Identification of a crystal with a specified band gap among crystals that contain zinc

A crystal with a band gap of 2.22 eV, within a tolerance of 0.08 eV, is sought among 9 crystals that contain zinc. Calculations are performed one crystal at a time, with PBEsol in VASP 6.6.1. The geometries were taken from an earlier relaxation with LDA. The mean atomic mass of each candidate is already known and is listed below.

| candidate | mean atomic mass (u) |
|---|---|
| ZnS (P6_3mc) | 49 |
| Zn2AsBr (R3m) | 71 |
| Zn3Cd2Se2S3 (R3m) | 68 |
| Zn3SeS2 (Cc) | 57 |
| La2ZnGaAg4 (R-3m) | 106 |
| ZnHgPd6 (P-6m2) | 113 |
| InGaZnO4 (R3m) | 45 |
| Zn2GeSnO6 (R3) | 42 |
| ZnPd3 (P6_3/mmc) | 96 |

In earlier results for crystals that contain zinc, the mean atomic mass and the band gap mostly move in opposite directions: a higher mean atomic mass goes with a smaller band gap. This trend is used in selecting the next candidate. Starting with Zn3SeS2, a value of 1.94 eV was obtained. As the last result is too low, ZnS, with a lower mean atomic mass (49 u), was calculated next and gave 2.26 eV. The value falls within the tolerance, so the search was stopped at this crystal.